Biaxial strain in the (0001) plane required for a target in-plane stress in Li3P (P6_3/mmc)

Search over biaxial strain in the (0001) plane for Li3P (P6_3/mmc). Goal: in-plane stress 2.221 GPa ± 0.200 GPa. Each run uses PET-OMat-S in UPET. The available settings are limited to -2, -1, +1 and +2 %.

First run, at -1 %: -1.262 GPa.

The result so far is too low, and more stretching needs more tensile stress. This points to +2 %, which gives 2.165 GPa. The result lies within tolerance. Total: two runs.